To find the biaxial strain in the (100) plane at which Cs5Sr2As3 (I4/mmm) attains a density of 4.16 g/cm³, within 0.01 g/cm³, we performed a series of PET-MAD-S 1.6 calculations with UPET. Since runs are possible only at -0.75, 0, +0.75 and +1.5 %, the answer is restricted to these values.

Starting at 0 %, we obtain 4.20 g/cm³. It is known that stretching a crystal usually lowers its density. As the current result was too high, this pointed to +0.75 % as the next setting, and the run there gave 4.16 g/cm³. This value lies within the tolerance, so the search was complete after two runs.